**NaTi2BiO6 (R3): setting the density by biaxial strain in the (0001) plane**

Goal of this search: a density of 6.16 g/cm³ for NaTi2BiO6 (R3), with a tolerance of 0.02 g/cm³. The setting varied is biaxial strain in the (0001) plane. Calculations use PBEsol in Quantum ESPRESSO. Each run must use one of the listed settings. These are -2.4, -1.2, 0, +1.2 and +2.4 %.

We start at 0 %. The result is 6.08 g/cm³. We know that stretching a crystal usually lowers its density. The current value is too low. This points to −2.4 % as the next setting. The result is 6.27 g/cm³. The linear estimate from the last two runs is −1.0 %. Nearest to that is −1.2 %, which gives 6.17 g/cm³. That is close enough to 6.16 g/cm³. The search stops after three runs.